## Selecting one of the crystals of space group I-4m2 by its mean nearest-neighbour distance

Among 11 crystals of space group I-4m2, I searched for one whose mean nearest-neighbour distance equals 2.296 Å to within 0.040 Å, using vdW-DF-cx calculations in SIESTA, one candidate at a time. I used the already known mean atomic masses of the candidates, collected in the following table.

```
candidate  mean atomic mass (u)
ZrBN2Cl                    33.1
Y2AsPO8                    34.3
HfBN2Cl                    50.6
Sc2SnTe4                  102.7
Cu4SiGeO8                  34.5
AlGa2Sb3                   88.6
Cd2HgS3                    86.9
Ge5Sn                      80.3
Mg2Zn3O5                   32.5
TiBN2Cl                    24.4
GeBiSbSe4                 102.8
```

In earlier results for crystals of space group I-4m2, the ones whose mean atomic mass is higher mostly have a mean nearest-neighbour distance that is larger. This trend, which I apply only within crystals of space group I-4m2, guided the choice.

The mean nearest-neighbour distance of TiBN2Cl, the first candidate, is 1.759 Å. Because this is too low, I picked HfBN2Cl next, with a higher mean atomic mass (50.6 u). The calculation yields 1.796 Å. The value is below the target. Moving to a higher mean atomic mass, I calculated Ge5Sn, whose mean atomic mass is 80.3 u, and found 2.539 Å. The closest value I obtained was 2.539 Å, for Ge5Sn. Taken together with the rule used to guide the search, the results so far place the mean atomic mass of the wanted crystal between 50.6 u and 80.3 u. Because none of the remaining untried candidates lies in that window, the search ends here without a match.